### Reaching a chosen volume per atom in NbW2Mo (Pm) by adjusting pressure

Our aim is to tune the pressure until the volume per atom of NbW2Mo (Pm) equals 16.17 Å³ within 0.02 Å³, with every step computed using PBE in GPAW 26.7.0. Runs can be made at 0, 2, 4 and 6 GPa, but not at values in between or beyond these.

The search opens with a run at 0 GPa, and the result is 16.41 Å³. The result up to this point is too high. It is known that pressure lowers the volume per atom, so the setting has to be shifted accordingly, and with 4 GPa the calculation gives 16.17 Å³. That is within the tolerance around the target of 16.17 Å³, which brings the search to an end.